The mean nearest-neighbour distance of Pb2AsI (Amm2) is to be brought to 2.923 Å, within 0.002 Å, by choice of the pressure. Runs at several settings are calculated with rev-vdW-DF2 in VASP 6.6.1. The runs are restricted to 0, 1, 2 and 3 GPa.

The search is started at 0 GPa, where 2.960 Å results. Because pressure usually brings the atoms closer together, a value that is too high indicates on which side the next setting should lie. The setting 1 GPa was taken and yielded 2.946 Å. From a straight line through the last two results, the target is expected near 2.6 GPa. The run is made at 3 GPa and gives 2.923 Å. The result lies close enough to the target, and no further runs are needed. In total, three runs were made.